Find, among 14 crystals that contain barium, one with a volume per atom of 31.690 Å³ within 0.700 Å³. Each candidate is calculated in turn with r2SCAN in VASP. The candidates, with their known mean atomic mass:

| candidate | structure | mean atomic mass (u) |
|---|---|---|
| Ba2ZrHfO6 | Fm-3m | 64.04 |
| BaSrCuP2 | Cmc2_1 | 70.09 |
| BaZrSe3 | P6_3/mmc | 93.09 |
| BaSr2Ti2SnO9 | P3m1 | 44.73 |
| BaMg2AsP | P4mm | 58.37 |
| Ba2TaRuO6 | Fm-3m | 65.27 |
| Ba3Sn2O7 | I4/mmm | 63.45 |
| BaSe | CsCl type | 108.15 |
| BaTa2PbO6 | P4/mmm | 80.24 |
| Ba2AuSbSe4 | Pmmm | 113.66 |
| Ba2NbO4 | I4/mmm | 61.65 |
| Ba2MnWO6 | Fm-3m | 60.94 |
| BaC2 | I4/mmm | 53.78 |
| Ba2ZrTiO6 | Fm-3m | 50.97 |

Use the trend found earlier for crystals that contain barium: a higher mean atomic mass mostly means a larger volume per atom.

1. Candidate 1 is Ba3Sn2O7, which gives 15.455 Å³.
2. This is too low, so a crystal with a higher mean atomic mass comes next: BaSe, with a mean atomic mass of 108.15 u. It gives 31.476 Å³.

Its value matches 31.690 Å³ within the tolerance, so this is the crystal looked for.